# Tuning the volume per atom of FeAsS (P2_1/c) by biaxial strain in the (100) plane

The question is at which biaxial strain in the (100) plane the volume per atom of FeAsS (P2_1/c) reaches 13.49 Å³, within 0.05 Å³. I answer it with PBEsol calculations in GPAW. Runs are available only at -2, -1, 0, +1 and +2 %.

Starting point: 0 %, with a result of 13.98 Å³. It is known that stretching a crystal usually gives it more volume. The value I have is too high, so I stepped to −2 % on the appropriate side and obtained 13.52 Å³. This value is acceptable, and I stopped the search.